Thickness of a film with (110) faces required for a target electron affinity in KCl (rock salt)

At which thickness of a film with (110) faces does the electron affinity of KCl (rock salt) reach 1.03 eV, within 0.01 eV? This is answered with rSCAN calculations in VASP 6.6.1. The crystal structures were relaxed beforehand with r2SCAN. Runs are available only at 6.6, 8.8, 11 and 13.3 Å.

First run, at 8.8 Å: 1.06 eV. Above target, direction not yet known. A second run at 11 Å yields 1.05 eV. Not far enough yet. Continuing in the same direction to 13.3 Å: 1.03 eV. This meets the target of 1.03 eV within tolerance, so no further runs are needed.